## Which isotropic strain gives AlN (zinc blende) the minimum direct gap we want

Here's the question. At what isotropic strain does the minimum direct gap of AlN (zinc blende) reach 4.24 eV, within 0.03 eV? We answer it with r2SCAN calculations in the unnamed plane-wave code. The choices are 0, +0.5, +1, +1.5, +2, +2.5 and +3 %. Those are the only settings we can run.

Start with 0 %. It comes out at 4.84 eV.

The first run used the extreme setting. Its value came out too high. That leaves one direction. We try +1.5 % and get 4.43 eV.

Put a straight line through those two points. The target sits at roughly +2.20 %. We run +2 %, the nearest setting, and get 4.30 eV.

The value moved toward the target but stopped short. So we try +2.5 %, further along. It gives 4.17 eV.

No setting hits the target. 4.24 eV falls between the results of +2 % and +2.5 %, which are neighbours. Both miss the tolerance. +2 % comes closest, at 4.30 eV. Drawing a line between them, we would hit the target near +2.23 %.